At which biaxial strain in the (010) plane does the density of BN (Fmm2) reach 2.35 g/cm³, to within 0.01 g/cm³? Calculations with LDA in SIESTA can answer that. The calculations can only be run at a fixed set of settings: -2.4, -1.2, 0, +1.2 and +2.4 %.

To begin with, a calculation at 0 % yields 2.42 g/cm³. It is well established that stretching a crystal usually lowers its density. Given that the current value is too high, +1.2 % is the natural next choice, and it yields 2.36 g/cm³. This lands close enough to the target of 2.35 g/cm³, and the search stops there.